The question is which biaxial strain in the (001) plane brings the volume per atom of Sr2RuS2O2 (Imm2) to 18.72 Å³, within 0.04 Å³. Calculations with SevenNet-l3i5 in SevenNet answer it. The available settings are -1, 0, +1 and +2 %. No others can be run.

At 0 %, the first result is 18.46 Å³. The value so far is too low. It is known that stretching a crystal usually gives it more volume. This points to +2 %. The run there gave 19.03 Å³. A straight line through the last two runs reaches the target near +0.9 %. The nearest available setting is +1 %. It gives 18.75 Å³. This meets the target of 18.72 Å³ within the tolerance. The search stops after three runs.